This section looks for a crystal among 14 crystals of space group P2/m whose maximum zone-centre phonon frequency without LO shift is 623 cm⁻¹, within 20 cm⁻¹. Candidates are calculated one after another with PBE in the unnamed code. For each candidate, the bulk modulus is already known from earlier calculations:

| candidate | bulk modulus (GPa) |
|---|---|
| Zr2HfN3 | 253.1 |
| Sn4Te2SeS | 45.2 |
| Ge4Te2SeS | 53.9 |
| NbMo5 | 244.2 |
| BaCaCd4Sb4 | 37.1 |
| Sc5InN6 | 192.0 |
| Mg3Zn3N4 | 100.5 |
| Zr3GeO8 | 196.1 |
| Cu3PtSn4 | 86.5 |
| BaMgCd4Sb4 | 36.9 |
| ZrSi3O8 | 247.4 |
| TiVW2 | 215.5 |
| Y4As3F3 | 65.7 |
| Sr3Mg3N4 | 67.3 |

For crystals of space group P2/m, earlier results suggest that the maximum zone-centre phonon frequency without LO shift is mostly higher where the bulk modulus is higher. Candidates are chosen with this in mind.

The first candidate is BaCaCd4Sb4, and its maximum zone-centre phonon frequency without LO shift comes out as 146 cm⁻¹. With the result too low, Sc5InN6 follows, having a higher bulk modulus of 192.0 GPa. It gives 623 cm⁻¹. The search ends here, since this crystal meets the target of 623 cm⁻¹.